For FeCoMo4B4 (P4/m), we want a strain normal to the plane of -1.63 % (within 0.20 %) and ask which biaxial strain in the (110) plane gives it. Calculations with MACE-MPA-0 in MACE 0.3.16 were used to find out. Only the settings -2, -1, +1 and +2 % were possible for the runs.

The first run, at -2 %, gives 1.98 %. So far the value is too high. We know that a crystal that is stretched in a plane usually gets thinner across it, so the next step was -1 %, which gave 0.95 %. Since the last step helped but did not reach the target, we continued to +1 %, which gives -0.89 %. Following a straight line through the two latest points, the target should be at roughly +1.8 %. At +2 %, the closest setting available, we get -1.74 %. That lies within the tolerance of the target, so no more runs are needed.